Among 10 films that contain tin, is there one whose ionisation energy comes to 4.2 eV, within 0.1 eV? The ionisation energy of each candidate is worked out in turn, using PBE in GPAW 26.7.0.

For each candidate, the band gap has already been calculated. Those values are as follows.

```
candidate,crystal structure,film,band gap (eV)
Ge3Sn(100),Pmn2_1,"4.2 Å, H-capped",2.458
Ca3Sn2Br10(001),–,"11 Å, Sn at the surface",2.923
SiSnC2(110),I-42d,6.7 Å,0.519
SnC(110),zinc blende,"3.6 Å, H-capped",2.880
Na4SnS4(001),P-42_1c,10.5 Å,2.054
Si2GeSn(11-20),R3m,"6.2 Å, H-capped",1.420
MgSn2O3(010),P2_1/m,6.0 Å,1.548
GeSn2Te2Se(010),P2_1/m,6.5 Å,0.597
SnSe(001),rock salt,12.1 Å,0.498
ZnSnAs2(11-20),P3m1,4.2 Å,1.331
```

For films that contain tin, past results indicate that the band gap and the ionisation energy tend to rise together. A larger band gap therefore points to a higher ionisation energy, which informs the next choice.

The first candidate is ZnSnAs2(11-20), with an ionisation energy of 5.3 eV.

Since the value is above the target, a crystal with a smaller band gap comes next. SnSe(001), whose band gap is 0.498 eV, yields 4.2 eV.

This crystal is the one the search set out to find.